Calculations with GFN1-xTB in tblite are used to find the biaxial strain in the (100) plane at which W4Se5S3 (Cm) has a volume per atom of 18.15 Å³, within 0.05 Å³. Only the settings -1.5, -0.75, 0, +0.75 and +1.5 % are available for runs.

A first run is made at 0 % and gives 18.05 Å³. The value obtained so far is too low. Since stretching a crystal usually gives it more volume, +0.75 % was run next, and 18.28 Å³ was obtained. 18.15 Å³ is bracketed by the results for 0 % and +0.75 %, two neighbouring settings, but neither result is within the tolerance, so no setting is found. The nearest result, 18.05 Å³, was obtained for 0 %. Interpolation along a straight line between the two gives about +0.33 %.